Search over biaxial strain in its plane for a target minimum direct gap of MoS2 (single layer)

Target: minimum direct gap of MoS2 (single layer) equal to 1.715 eV (tolerance 0.020 eV). Varied: biaxial strain in its plane. Method: PBEsol, CP2K 2026.2. The data set contains runs at -1.6, -0.8, 0, +0.8 and +1.6 % and at no other settings.

The first run, at 0 %, gives 1.814 eV.

The value is above the target, and the direction of change is not yet known. A second run at −1.6 % gives 2.017 eV.

A linear estimate based on the last two runs gives +0.78 %. The closest available setting is +0.8 %. It yields 1.719 eV.

With 1.719 eV at +0.8 %, the target of 1.715 eV is met after three runs.

The runs described above are listed below in the order in which they were made.

```
strain (%)  minimum direct gap (eV)
0                             1.814
−1.6                          2.017
0.8                           1.719
```